Finding the biaxial strain in the (0001) plane that gives HgZnTe2 (R3m) a target in-plane stress

Target: an in-plane stress of 1.4 GPa for HgZnTe2 (R3m), give or take 0.1 GPa. The setting to find is the biaxial strain in the (0001) plane. Calculations are done with PBE in GPAW 26.7.0. The available settings are -2, -1, +1 and +2 %. There are no runs at any other setting.

Starting point: -1 %, which gives -0.8 GPa. We know that more stretching needs more tensile stress. With the current value too low, that points to +1 %, and the run there gives 0.7 GPa. On a straight line through the last two results, the target sits at about +1.9 %. At +2 %, the nearest setting, we get 1.4 GPa. Inside the tolerance. The search finishes after three runs.